### Searching among crystals that contain indium for a chosen band gap

The task is to find which of 10 crystals that contain indium has a band gap of 0.8 eV, give or take 0.1 eV. Each candidate is calculated in turn with PBE+D3, using CP2K. The starting point is the formation energy of each candidate, which earlier calculations have already supplied:

```
candidate,formation energy (eV/atom)
Ga6InSb5P2 (R3m),-0.178
GaInAsP (Pmc2_1),-0.318
Al5InAs2P4 (Cm),-0.525
Al2InAsP2 (Cm),-0.471
SrIn3 (P6_3/mmc),-0.380
GaIn3Sb4 (P-43m),-0.133
SrLiAl2InP4 (P-42m),-0.614
GaIn3As4 (P-43m),-0.268
In3As2P (P3m1),-0.243
LuGaIn2O6 (R3),-2.108
```

Earlier results for crystals that contain indium show that those with a higher formation energy mostly have a smaller band gap. This trend guides the choice among the candidates. The first candidate is In3As2P, whose band gap comes out at 0.0 eV. Too low, so we move to a lower formation energy. The choice is SrLiAl2InP4, whose formation energy is −0.614 eV/atom, and its result is 0.9 eV. This is close enough to the target of 0.8 eV, so this crystal is the one the search was looking for, found after two runs.